For SiPbS3 (R3c), the strain along [0001] under uniaxial stress is sought at which the minimum direct gap comes to 2.18 eV, with a tolerance of 0.01 eV. Each run is an HSE06 calculation in VASP. Structural relaxation preceded these calculations and was performed with PBEsol. Calculations are available only at -2, -1, 0, +1 and +2 %.

Beginning at 0 %, the calculation returns 2.10 eV. A value below the target after one run leaves the direction open, so the next run is placed at +2 %. The result is 2.17 eV. The value falls within the tolerance, which ends the search after two runs.